### Pressure as a control on the Debye temperature of NaYS2 (R-3m)

The target is a Debye temperature of 384.3 K for NaYS2 (R-3m), within 1.0 K. We calculate with PBEsol in Quantum ESPRESSO to locate the pressure that gives it. Runs are available at 0, 0.5, 1 and 2 GPa and at no other setting.

At 0 GPa, the first calculation yields 364.6 K.

Because the first run sits at an extreme setting and falls short of the target, every remaining candidate lies on one side of it. The next run uses 0.5 GPa and yields 370.1 K.

The last two runs define a straight line that hits the target at about 1.79 GPa. We calculate at the nearest available setting, 2 GPa, which gives 384.8 K.

The result lies within the tolerance, which ends the search after three runs.